Calculations with Quantum ESPRESSO 7.5 at the PBEsol level are employed to determine the biaxial strain in the (0001) plane at which the volume per atom of NaAgBrCl (R3m) equals 22.649 Å³ within 0.020 Å³. Because runs can be performed only at -1.5, -0.75, 0, +0.75 and +1.5 %, the discussion that follows is confined to these settings.

The opening run is made at +0.75 % and returns 22.895 Å³.

The result so far was too high, and since stretching a crystal usually gives it more volume, the next run used 0 %, which gave 22.774 Å³.

A linear estimate based on the two latest runs gives roughly -0.77 %, and the calculation at the closest available setting, -0.75 %, returns 22.653 Å³.

This lies within the tolerance, and the search ended there.

The runs described above are collected in the following table in the order in which they were carried out.

| strain (%) | volume per atom (Å³) |
|---|---|
| 0.75 | 22.895 |
| 0 | 22.774 |
| -0.75 | 22.653 |